The task was to identify which of 8 crystals of space group P2/m that contain oxygen has a maximum zone-centre phonon frequency without LO shift of 917.78 cm⁻¹ within 7.00 cm⁻¹. The maximum zone-centre phonon frequency without LO shift was computed successively for individual candidates with PBEsol in Quantum ESPRESSO.

As a starting point, the table below lists the volume per atom of each candidate as obtained in earlier calculations.

```
candidate  volume per atom (Å³)
SiGe3O8                   8.987
GaInAg2O4                13.212
Si3GeO8                   8.241
HfGe3O8                  10.126
GeSn3O8                  11.483
PtSnO4                   11.438
Si3SnO8                   8.866
SiGe2SnO8                 9.663
```

Earlier results establish a tendency within crystals of space group P2/m that contain oxygen: those with a larger volume per atom mostly have a lower maximum zone-centre phonon frequency without LO shift. The candidates were chosen with this in mind.

The search started with Si3GeO8, whose maximum zone-centre phonon frequency without LO shift comes out as 944.85 cm⁻¹. To lower the result, we selected a crystal with a larger volume per atom: Si3SnO8, at 8.866 Å³. Its calculation yields 916.78 cm⁻¹. This agrees with the target of 917.78 cm⁻¹ within the tolerance, so this crystal is the one sought, identified after two runs.